At which biaxial strain in the (001) plane does the mean nearest-neighbour distance of Ti2NbN3 (I4/mmm) come to 2.0973 Å, within 0.0006 Å? Calculations with r2SCAN in VASP answer the question. For this question, the data set offers runs at 0, +0.75, +1.5 and +2.25 % and nowhere else.

The first run, at 0 %, gives 2.1097 Å.
A value that is too high at the outermost setting leaves only one direction open. The search therefore tries +0.75 % next and obtains 2.1094 Å.
The last step goes the right way but not far enough, so the next run moves on to +1.5 %. It gives 2.1038 Å.
The last two runs, joined by a straight line, point to about +2.37 %. The closest available setting, +2.25 %, gives 2.0974 Å.
The target, 2.0973 Å, is reached within the tolerance, and the search stops.